The goal is to find the share of Si replaced by Ge that gives CoSi (P2_13) a density of 7.766 g/cm³, within 0.100 g/cm³. Calculations with PBE in the unnamed code are used for this. The set of possible settings is 0, 25, 50, 75 and 100 %, and no others can be run.

A first run is made at 0 %. It gives 6.646 g/cm³.
The first result, taken at the outermost setting, was under the target. The search can only move one way from there, so 50 % followed, giving 7.787 g/cm³.
This result is within the tolerance of the target. The search ends here.
An interpolation between the runs gives about 49.1 % for exactly 7.766 g/cm³.